## Crystals of two elements with a given band gap

The search seeks, among 11 crystals of two elements, one with a band gap of 1.2 eV to within 0.2 eV, calculating each candidate in turn with PBE+D3 in GPAW. Structures had previously been relaxed with PBE. The table lists the known mean atomic mass of every candidate.

```
candidate     structure  mean atomic mass (u)
K3P            P6_3/mmc                  37.1
La2O3              Ia-3                  65.2
CdTe           wurtzite                 120.0
Al2Cu      antifluorite                  39.2
SiO2             P3_121                  20.0
Ge3N4              P31c                  39.1
BeO            P4_2/mnm                  12.5
Ga2Te3               Cc                 104.4
SiO2               Pbcn                  20.0
Ag3Sn              Pmmn                 110.6
ZnSe           wurtzite                  72.2
```

The choice is guided by earlier results for crystals of two elements, in which the band gap is mostly smaller where the mean atomic mass is higher. The first candidate, Ag3Sn, gives a band gap of 0.0 eV. Since the value is too low, ZnSe follows, with its lower mean atomic mass of 72.2 u. The result is 1.2 eV. This crystal is therefore the one sought, and the search ends.